## A step-by-step search among crystals of three elements for a target minimum direct gap

Here is our question. Which of 10 crystals of three elements has a minimum direct gap of 5.46 eV, within 0.20 eV? We calculate the minimum direct gap for one candidate at a time, using r2SCAN in VASP. Before these calculations, the structures were relaxed. The method used for that step was PBE.

Before starting, look at the mean atomic mass. The table gives it for all candidates.

| candidate | structure | mean atomic mass (u) |
|---|---|---|
| CaCO3 | Pnma | 20.02 |
| Ba2ZnBi2 | Ibam | 151.60 |
| SiPbO4 | P2_1 | 49.88 |
| CaTiO3 | cubic perovskite | 27.19 |
| YScO3 | R3c | 36.37 |
| AlIn5N6 | P31m | 57.09 |
| YAl4N5 | Immm | 26.69 |
| SiGeO4 | P2_12_12 | 27.45 |
| HfGeO4 | I-4m2 | 52.52 |
| Ga8As3P5 | Pm | 58.59 |

Earlier work on crystals of three elements gives us a hint. If the mean atomic mass is higher, the minimum direct gap is mostly smaller. We follow this hint when choosing.

The search starts at CaTiO3. There the minimum direct gap is 2.78 eV. The target is higher than this. We move to a crystal with a lower mean atomic mass. That is CaCO3, at 20.02 u. The result is 5.37 eV. That is a match. The crystal meets the target of 5.46 eV, and the search ends after two runs.